This section follows a search for the biaxial strain in its plane that brings the band gap of WS2 (single layer) to 1.4 eV, with a tolerance of 0.1 eV, based on PBEsol runs in Quantum ESPRESSO. Runs are available at 0, +1.2, +2.4 and +4.8 % and at no other settings, which means the setting in question can only be one of these.

A first calculation at 0 % yields 1.9 eV. With the first run placed at an extreme setting and its result too high, the remaining choices all lay on one side of it. The search therefore continued with +1.2 %, and the result there was 1.8 eV.

A straight line through the last two runs reaches the target at about +6.0 %, so the nearest available setting, +4.8 %, is taken next and gives 0.9 eV. Drawing a straight line through the two most recent points puts the target at roughly +2.8 %, and the run at +2.4 %, the nearest available setting, yields 1.4 eV. Since the value is within the tolerance, the search ends at this run, having used four runs in total.